How the pressure controls the band gap of Zr2SiGeO8 (R3m)

We want the pressure at which Zr2SiGeO8 (R3m) has a band gap of 4.82 eV, give or take 0.01 eV. To find it we run PBEsol calculations with Quantum ESPRESSO. All crystal structures had been relaxed with PBE before these calculations were run. Keep in mind, though, that runs are possible at 0, 1.5, 3 and 6 GPa and nowhere in between.

Our opening run at 0 GPa yields 4.65 eV. An extreme setting was tried first, and its value is too low. The search therefore moves to the remaining side, starting with 1.5 GPa, which yields 4.71 eV. Drawing a straight line through the last two points puts the target near 4.3 GPa, so we go to 3 GPa, the closest available setting, and get 4.75 eV. A straight line through the last two runs reaches the target at about 5.6 GPa. The nearest setting we can use is 6 GPa, and it gives 4.82 eV. So we have hit the target of 4.82 eV within the tolerance, and it took four runs in total.